Finding the biaxial strain in the (001) plane at which RbHO (Cmcm) reaches a given strain normal to the plane

For RbHO (Cmcm), the biaxial strain in the (001) plane is sought at which the strain normal to the plane comes to -0.9 % within 0.1 %. The runs use PBE in VASP 6.6.1. Calculations are available only at the following settings: -2, -1, +1 and +2 %.

At -2 %, the first run yields 1.0 %.

The value so far is too high. Since a crystal that is stretched in a plane usually gets thinner across it, the next run uses -1 %, which gives 0.5 %.

Drawing a straight line through the last two results puts the target near +1.8 %. At +2 %, the nearest setting, the value is -0.8 %.

The target of -0.9 % is thus met within the tolerance, and the search stops here.